The target is a mean nearest-neighbour distance of 2.303 Å for CdF2 (fluorite), with a tolerance of 0.003 Å. Runs with PBEsol in Quantum ESPRESSO are made at different values of the pressure until it is met. No settings other than 0, 2.5, 5 and 10 GPa can be run.

A first run at 0 GPa gives 2.335 Å. The value so far is too high. It is known that pressure usually brings the atoms closer together. The next run therefore uses 5 GPa, which gives 2.303 Å. This meets the target of 2.303 Å within the tolerance. Two runs were needed in total.